Target mean nearest-neighbour distance of CdHgTeS (P3m1): scan over share of Te replaced by Se

We searched for the share of Te replaced by Se that brought the mean nearest-neighbour distance of CdHgTeS (P3m1) to 2.591 Å, within 0.002 Å, using PBEsol calculations in VASP. Runs were limited to 0, 33.3, 66.7 and 100 %, and the answer was sought among these settings only.

A first run was made at 100 %. It gave 2.563 Å. The first result, obtained at the end of the available range, was too low. Only one direction was left to search, and 33.3 % was tried next. It gave 2.592 Å.

This was close enough to the target, and we stopped the search at that point. Interpolation between the runs placed the exact value of 2.591 Å at about 35.6 %.